**Finding the pressure that gives AlIn2Sb2As (Imm2) the wanted mean nearest-neighbour distance**

Question: which pressure brings the mean nearest-neighbour distance of AlIn2Sb2As (Imm2) to 2.529 Å, within 0.004 Å? We use LDA calculations in GPAW to find out. The available settings are 0, 1.5, 3 and 4.5 GPa. No other values can be used.

We start at 4.5 GPa. The result is 2.522 Å. The value so far is too low. Since pressure usually brings the atoms closer together, we move to 3 GPa. It gives 2.540 Å. The closest result is 2.522 Å, from 4.5 GPa. It is still outside the tolerance. The target 2.529 Å lies between the results for the neighbours 3 GPa and 4.5 GPa. A straight line between these results crosses the target at about 3.9 GPa.